# Which of the crystals of space group I4/mmm meets the shear modulus requirement

Goal: pick, from 8 crystals of space group I4/mmm, a crystal with a shear modulus of 84.5 GPa within 6.0 GPa. The shear modulus comes from PBEsol runs in VASP 6.6.1, one candidate at a time. For each candidate, the mean nearest-neighbour distance is known from earlier calculations and appears in the following table.

```
candidate  mean nearest-neighbour distance (Å)
Zr2TiC3                                 2.2159
Ti2Ta3                                  2.8010
TaRe2                                   2.7178
ScZn2                                   2.7116
TiNb2N3                                 2.1312
SrLi2Ga2                                2.6895
Au8Pt                                   2.8527
MgPb2SeS2                               2.7178
```

Earlier results show a trend within crystals of space group I4/mmm. A larger mean nearest-neighbour distance mostly comes with a lower shear modulus, which points to the next candidate.

1. First, TiNb2N3 yields 171.4 GPa.
2. To bring the value down, we pick a crystal with a larger mean nearest-neighbour distance, SrLi2Ga2 at 2.6895 Å. It gives 19.1 GPa.
3. To raise the value, we pick a crystal with a smaller mean nearest-neighbour distance, Zr2TiC3 at 2.2159 Å. It gives 170.5 GPa.

After three runs, the search stops with no hit. The rule that guides it points to a mean nearest-neighbour distance from 2.2159 Å to 2.6895 Å, and the remaining candidates all lie outside that window. SrLi2Ga2 comes closest, with 19.1 GPa.